The question was which of 8 crystals that contain lead had a Young's modulus of 196 GPa, within 6 GPa. I calculated the Young's modulus for one candidate at a time with r2SCAN in the unnamed plane-wave code. Values of formation energy for all candidates were available from earlier calculations, as follows:

```
candidate    structure  formation energy (eV/atom)
Ti2Pb2O5        P4/mmm                     -2.2419
Ba2HfPbO6       P4/mmm                     -2.7757
PbTe         rock salt                     -0.5130
GePb4Te5          R-3m                     -0.3922
Ca3La3Pb2         R-3m                     -0.4683
CdAg2PbTeS3         Cm                     -0.3042
ScTaPb2O6         Amm2                     -2.5835
SiGePb2O8         Cmm2                     -1.5287
```

For crystals that contain lead, a higher formation energy had mostly gone with a lower Young's modulus in earlier results. I chose candidates with that in mind. First I calculated CdAg2PbTeS3. Its Young's modulus was 35 GPa. The result fell short, so the next pick was ScTaPb2O6, which has a lower formation energy (-2.5835 eV/atom). That gave 139 GPa. That was too low, so I took a crystal with a lower formation energy next: Ba2HfPbO6, with a formation energy of -2.7757 eV/atom. It gave 219 GPa. After three runs, I stopped the search with nothing found. The target was 196 GPa. The results and the search rule put the wanted formation energy between -2.7757 eV/atom and -2.5835 eV/atom, and no candidate left untried had a formation energy there. The nearest we got was Ba2HfPbO6, with 219 GPa.